### The biaxial strain in the (0001) plane needed for a target volume per atom in LaGa2Pt3 (P6/mmm)

The question for this entry: at which biaxial strain in the (0001) plane does the volume per atom of LaGa2Pt3 (P6/mmm) reach 18.616 Å³, within 0.030 Å³? We answer it with r2SCAN calculations in GPAW 26.7.0. Runs are possible only at 0, +1, +2 and +3 %.

We start at +2 % and get 18.835 Å³.

The current result is too high. It helps to recall that stretching a crystal usually gives it more volume. Following that, we moved to +1 %, with a result of 18.603 Å³.

That is within the tolerance, so the search ends here.

By interpolation between the runs, 18.616 Å³ exactly corresponds to about +1.06 %.